## How the thickness of a film with (11-20) faces can bring V2SiC (R-3m) to a wanted mean nearest-neighbour distance

Using Quantum ESPRESSO with PBEsol, runs at several settings were made to find the thickness of a film with (11-20) faces at which the mean nearest-neighbour distance of V2SiC (R-3m) is 2.1096 Å, within 0.0030 Å. Only the settings 4.3, 5.7, 7.2 and 8.6 Å were available for the runs.

Starting at 5.7 Å, the calculation returns 2.0837 Å.

Since the value is too low and a single run cannot tell which direction to move in, a second run at 8.6 Å was needed, and it gives 2.1078 Å. That is within the tolerance, so this run concluded the search.